PBEsol calculations with VASP 6.6.1 locate the pressure giving HgTe (P3_121) a density of 9.411 g/cm³ (tolerance 0.050 g/cm³). Calculations are available only at 0, 1, 2, 3 and 4 GPa.

The first run, at 3 GPa, gives 9.880 g/cm³.

With the value too high, the next step follows from physics: pressure raises the density. Hence 2 GPa, giving 9.639 g/cm³.

A linear estimate from the last two runs points to about 1.1 GPa. We run the nearest setting, 1 GPa, and obtain 9.382 g/cm³.

This satisfies the tolerance, and the search is complete after three runs.